Search for a target formation energy among crystals that contain titanium

The question considered is which of 10 crystals that contain titanium reaches a formation energy of -1.39 eV/atom, with a tolerance of 0.05 eV/atom. The formation energy is computed candidate by candidate, with rVV10 in VASP.

The mean nearest-neighbour distance of each candidate is known from earlier calculations and is listed below.

| candidate | structure | mean nearest-neighbour distance (Å) |
|---|---|---|
| TiNb | CsCl type | 2.84 |
| Ti4AlGeC2 | P-6m2 | 2.30 |
| HfTiTe6 | Pm | 2.90 |
| HfTiO6 | Pm | 1.81 |
| Ti4AlPbC2 | P-6m2 | 2.35 |
| Ti2TaNbN4 | Pmm2 | 2.18 |
| TiGaCl6 | R3 | 2.42 |
| Ti4AlGaC2 | P-6m2 | 2.31 |
| Ti2TaSi4Ge2 | C222 | 2.59 |
| TiGaS2Br2 | Pmm2 | 2.53 |

The choice of candidate is guided by earlier results for crystals that contain titanium: where the mean nearest-neighbour distance is larger, the formation energy is mostly higher as well.

For Ti2TaSi4Ge2, the first crystal calculated, the formation energy is -0.31 eV/atom.

As the result exceeds the target, the next candidate should have a smaller mean nearest-neighbour distance. Ti2TaNbN4, with 2.18 Å, yields -1.41 eV/atom.

This value lies within the tolerance, which identifies the crystal sought. The search stops after two runs.